We look for the biaxial strain in the (010) plane that gives Mg2CdHgTe4 (Cm) an effective hole mass of 0.315 mₑ, within 0.004 mₑ. Each run is a GLLB-SC calculation in GPAW 26.7.0. Before these calculations, the structures had been relaxed with PBE. Runs were possible at a fixed set of settings only. These were -1, 0, +1 and +2 %.

The search begins at +2 %, with a result of 0.300 mₑ.

The first run sat at one end of the range of settings, and its value was too low. That leaves only settings on one side. The next run uses 0 %. It gives 0.312 mₑ.

The value is within the tolerance. No further runs are needed.